## Search over biaxial strain in the (001) plane for a target density of In2TeS (Ima2)

Target: density of In2TeS (Ima2) equal to 5.25 g/cm³ (tolerance 0.01 g/cm³). Varied: biaxial strain in the (001) plane. Method: r2SCAN, VASP 6.6.1. No runs are provided outside the set -1.2, 0, +1.2 and +2.4 %.

A first calculation at 0 % gives 5.42 g/cm³. Value so far: too high. Physically, stretching a crystal usually lowers its density. The search therefore moves to +1.2 %, with the result 5.34 g/cm³. A straight line through the last two runs reaches the target at about +2.5 %. The nearest available setting is +2.4 %, which gives 5.25 g/cm³. This value meets the target within the tolerance, and the search is finished after three runs.